Selection from crystals that contain magnesium by effective electron mass

Using LDA in GPAW, we calculate the effective electron mass of 12 crystals that contain magnesium in sequence until one reaches 0.177 mₑ within 0.010 mₑ. Prior relaxation of the structures used PBEsol.

The table lists the minimum direct gap for every candidate, taken from previous calculations.

```
candidate           minimum direct gap (eV)
Mg2Zn2Te3Se (Pm)                       0.65
MgAgBO3 (P6_3/mmc)                     1.33
Mg2ZnCdSe4 (Pm)                        1.21
RbMg4ScAs4 (P2/m)                      0.50
Ba2MgWO6 (Fm-3m)                       2.90
Mg2ZnCdTe4 (Pm)                        1.12
MgCdSe2 (P3m1)                         1.16
MgCd5TeSe5 (Cm)                        0.45
MgBeCd2Se4 (Pmm2)                      1.26
MgAg2SiS4 (I-4)                        1.79
Mg2SiGeO6 (R3)                         4.78
Ba2MgTeO6 (Fm-3m)                      1.95
```

The choice of the next candidate follows a trend seen in earlier results for crystals that contain magnesium: a larger minimum direct gap mostly accompanies a larger effective electron mass.

1. For Mg2ZnCdSe4, the first candidate, the effective electron mass comes out as 0.112 mₑ.
2. Too low: the next candidate needs a larger minimum direct gap. MgAgBO3, at 1.33 eV, yields 0.334 mₑ.
3. This is too high, so a crystal with a smaller minimum direct gap follows: MgBeCd2Se4, with 1.26 eV. It gives 0.127 mₑ.

Outcome of the search: no match. The guiding rule and the data so far call for a minimum direct gap between 1.26 eV and 1.33 eV. No untried candidate lies in this window. Across three runs, the closest value, 0.127 mₑ, was obtained for MgBeCd2Se4.